## Picking, from crystals of space group P3m1, a crystal with a chosen effective hole mass

Among 12 crystals of space group P3m1, we search for one with an effective hole mass of 0.24 mₑ within 0.03 mₑ, calculating each candidate separately with LDA in GPAW. Structural relaxation was not part of these runs: it had been done before with r2SCAN.

For each candidate, the minimum direct gap from earlier calculations is listed here.

| candidate | minimum direct gap (eV) |
|---|---|
| AlGeP | 1.0 |
| ZnCdSeS | 0.5 |
| ZrSi5C6 | 1.0 |
| Mg2Cd4Se3S3 | 0.8 |
| ZnPbSeS | 1.1 |
| MgZnSeS | 1.6 |
| Mg5Hg3SeS7 | 0.6 |
| Mg3Zn3SeS5 | 1.6 |
| Si4GeC5 | 3.0 |
| AlIn3AsP3 | 0.4 |
| YAlAs2 | 1.2 |
| Si4SnC5 | 2.3 |

Earlier results for crystals of space group P3m1 show that those with a larger minimum direct gap mostly have a larger effective hole mass. This guides the choice of the next candidate.

The first candidate is ZrSi5C6, whose effective hole mass comes out as 0.89 mₑ. To bring the value down, AlIn3AsP3 is calculated (minimum direct gap 0.4 eV, smaller): 0.12 mₑ. Next, a linear estimate gives a minimum direct gap of about 0.5 eV, and ZnCdSeS, with 0.5 eV, is the closest candidate left. It gives 0.25 mₑ. This is the crystal we were looking for, so the search ends.